**Tuning the uniaxial stress of Cd4TeSe2S (Pmm2) by strain along [010] under uniaxial stress**

The target is a uniaxial stress of -0.392 GPa for Cd4TeSe2S (Pmm2), with an accepted deviation of 0.080 GPa. The required strain along [010] under uniaxial stress is found from a series of optB88-vdW calculations in SIESTA. Calculations can be performed only at -2, -1, +1 and +2 %.

Starting at -2 %, the first result is -0.797 GPa. The next setting is -1 %, since the value so far is too low and more stretching needs more tensile stress. The run with -1 % returns -0.386 GPa. This result is accepted as within the tolerance, and the search is concluded.